# Screening crystals that contain barium for a wanted mean nearest-neighbour distance

Which of these 12 crystals that contain barium reaches a mean nearest-neighbour distance of 2.17 Å (within 0.04 Å)? We check one candidate after another with MACE-MPA-0+D3(BJ) calculations in MACE 0.3.16. We already have the mean atomic mass for each candidate, so we list it here:

| candidate | structure | mean atomic mass (u) |
|---|---|---|
| Ba2ZrTiO6 | Fm-3m | 51.0 |
| BaNa2MgN2O8 | P-3 | 26.0 |
| BaNaZrBiO6 | P4_2/mmc | 55.7 |
| Ba2SrZr3O9 | Cmmm | 52.0 |
| Ba2ScTaO6 | Fm-3m | 59.7 |
| BaSr2Hf3O9 | P-3m1 | 66.1 |
| BaYbPI | R3m | 117.1 |
| BaSc2HfO6 | R32 | 50.2 |
| Ba4Sb2O | I4/mmm | 115.5 |
| Ba2TiSiO6 | Fm-3m | 44.7 |
| BaSr2Hf3O9 | P4/mmm | 66.1 |
| BaSrZr2O6 | Cmmm | 50.3 |

Earlier results for crystals that contain barium show that those with a higher mean atomic mass mostly have a larger mean nearest-neighbour distance. We use that to pick the next candidate. Starting with BaYbPI, we get 3.07 Å. That is too high. The next candidate, Ba2SrZr3O9, has a lower mean atomic mass (52.0 u) and gives 2.27 Å. A linear estimate based on the last two results lands at a mean atomic mass of about 43.9 u. The nearest remaining candidate, Ba2TiSiO6 (44.7 u), gives 2.06 Å. Drawing a straight line through the last two points, the target should be near a mean atomic mass of 48.5 u. We take BaSc2HfO6 (50.2 u), the nearest one left, and get 2.07 Å. The result is below the target, so we move to a higher mean atomic mass and try Ba2ZrTiO6, at 51.0 u. It gives 2.19 Å. The result falls inside the tolerance, so this crystal is the one we were after.